This search looks among 11 crystals of space group P4/mmm for one whose maximum zone-centre phonon frequency without LO shift equals 312 cm⁻¹, within 20 cm⁻¹. Candidates are calculated one after the other with PBEsol in VASP. Before the search begins, the volume per atom of each candidate is taken from earlier calculations and listed in the table that follows.

| candidate | volume per atom (Å³) |
|---|---|
| WMo3 | 15.442 |
| TiTaB2 | 11.604 |
| SrMgSe2 | 25.715 |
| AlPb2SbO6 | 12.108 |
| KN3 | 17.073 |
| Cd7Si | 20.540 |
| Ti3Rh2Mo | 14.710 |
| LiInCl2 | 21.279 |
| TaNbRu2 | 15.571 |
| Hg2SeS | 21.704 |
| ScTlTe2 | 26.348 |

Among crystals of space group P4/mmm, a larger volume per atom has mostly gone with a lower maximum zone-centre phonon frequency without LO shift in earlier results. This trend guides the choice of candidates.

1. The first crystal to be calculated is AlPb2SbO6, and the result is 769 cm⁻¹.
2. The result is above the target. The search therefore moves to a crystal with a larger volume per atom, TaNbRu2 (15.571 Å³), which gives 204 cm⁻¹.
3. The last two results, joined by a straight line, meet the target at a volume per atom of about 14.909 Å³. Of the remaining crystals, Ti3Rh2Mo (14.710 Å³) is closest. It gives 307 cm⁻¹.

With this result inside the tolerance, the crystal is identified, and the workflow stops after three runs.